This search looks for the strain along a shortest lattice vector under uniaxial stress that brings the minimum direct gap of ZrHf2Se3S3 (single layer) to 0.79 eV (tolerance 0.01 eV). Calculations use PBEsol in GPAW 26.7.0. The available settings are limited to 0, +0.5, +1 and +2 %, and the answer must be sought among these.

At 0 % the first run comes out at 0.68 eV. Since the first run already used an extreme setting and its value was too low, the search can only move one way. +1 % is next and gives 0.79 eV. This falls within the tolerance of the target, and the search ends after two runs.